At which strain along [1-100] under uniaxial stress does the volume per atom of Al2CS (R3m) come to 15.30 Å³, within 0.01 Å³? I used PBEsol calculations in the unnamed code to find out. My runs can be set up at -1, -0.5, 0, +0.5 and +1 % and nowhere else.

At 0 %, the first run gives 15.34 Å³. The current value is too high. From physics, stretching a crystal usually gives it more volume. The next setting is therefore -0.5 %, and there the value is 15.29 Å³. This is within the tolerance, so I ended the search here.